Find, with PBEsol in Quantum ESPRESSO, the biaxial strain in the (11-20) plane that gives GaAlN2 (P3m1) a band gap of 2.633 eV within 0.020 eV. Only the settings -1, 0, +1 and +2 % are available for runs.

First, at 0 %, the result is 2.814 eV.

This is too high. To find the direction, a second run at -1 % gives 2.882 eV.

A straight line through the last two runs reaches the target near +2.7 %. The nearest available setting, +2 %, gives 2.438 eV.

The last two runs, joined by a straight line, point to about +0.7 %. At +1 %, the closest available, the result is 2.630 eV.

This is within the tolerance of the target, so the search ends.

Here are the runs in the order they were carried out.

| strain (%) | band gap (eV) |
|---|---|
| 0 | 2.814 |
| -1 | 2.882 |
| 2 | 2.438 |
| 1 | 2.630 |